# Setting the mean nearest-neighbour distance of ZrHfSiO6 (P2) by variation of pressure

For ZrHfSiO6 (P2), the pressure is varied until the mean nearest-neighbour distance comes to 1.764 Å within 0.001 Å. Method: PBEsol, program: Quantum ESPRESSO 7.5. No settings other than 0, 0.5, 1, 1.5 and 2 GPa can be run.

At 0.5 GPa, 1.766 Å is obtained. The value so far is too high. Since pressure usually brings the atoms closer together, the next setting was taken on the side this indicates: 1 GPa, which gave 1.764 Å. The value is within the tolerance, and the search was stopped here, after two runs.